The question here is what strain along [0001] under uniaxial stress brings the c-axis lattice thermal conductivity at 300 K of MgBe2N2 (P-3m1) to 25.26 W/(m K), to within 0.30 W/(m K). Calculations with PET-MAD-S 1.6 in UPET 0.3.1 answer it. Calculations were possible at -1, -0.5, 0, +0.5 and +1 %, and at no other settings.

The first calculation, at 0 %, gives 27.16 W/(m K).

The value is above the target, but one run says nothing about the slope. A second run at +0.5 % gives 25.29 W/(m K). Good enough. The search ends here, after two runs in total.